Target: a longitudinal speed of sound of 5.39 km/s, within 0.09 km/s. Candidates: 11 crystals of four elements. Each is calculated in turn with SevenNet-0 in SevenNet 0.13.0.

From earlier calculations, the candidates have the following values of volume per atom.

```json
[
  {"candidate": "Mg4Zn4Se3S5", "structure": "R3m", "volume per atom (Å³)": 22.97},
  {"candidate": "RbKHfCl6", "structure": "F-43m", "volume per atom (Å³)": 30.39},
  {"candidate": "CdSi2SnO7", "structure": "C2", "volume per atom (Å³)": 12.40},
  {"candidate": "Sr2TiBiO6", "structure": "P4/mmm", "volume per atom (Å³)": 14.47},
  {"candidate": "Al2CuIrRu2", "structure": "P4/mmm", "volume per atom (Å³)": 13.66},
  {"candidate": "HfTiPb2O6", "structure": "P4mm", "volume per atom (Å³)": 13.88},
  {"candidate": "SiGeSn2O8", "structure": "I-4", "volume per atom (Å³)": 10.47},
  {"candidate": "ZrHfS2O2", "structure": "Cmmm", "volume per atom (Å³)": 17.25},
  {"candidate": "ScTa2GaO8", "structure": "Cm", "volume per atom (Å³)": 13.12},
  {"candidate": "Mg2Ge2AsP3", "structure": "C2", "volume per atom (Å³)": 23.29},
  {"candidate": "Ti2MnCdO6", "structure": "R3", "volume per atom (Å³)": 11.73}
]
```

For crystals of four elements, earlier results indicate that the longitudinal speed of sound is mostly lower where the volume per atom is larger. The search uses this to decide which candidate to try.

The search starts with RbKHfCl6. The result is 2.20 km/s. Too low. Next is a crystal with a smaller volume per atom, Sr2TiBiO6 at 14.47 Å³. Result: 6.00 km/s. Linear estimate: a volume per atom of about 17.03 Å³. Nearest remaining candidate: ZrHfS2O2, with 17.25 Å³. Result: 5.75 km/s. By a straight line through the two latest results, the target lies near a volume per atom of 21.25 Å³. Mg4Zn4Se3S5 is closest among the rest, at 22.97 Å³, and gives 5.04 km/s. No match found. Going by the results so far and the search rule, the wanted crystal should have a volume per atom from 17.25 Å³ to 22.97 Å³. No untried candidate has a volume per atom in this range. The closest result was 5.04 km/s, for Mg4Zn4Se3S5.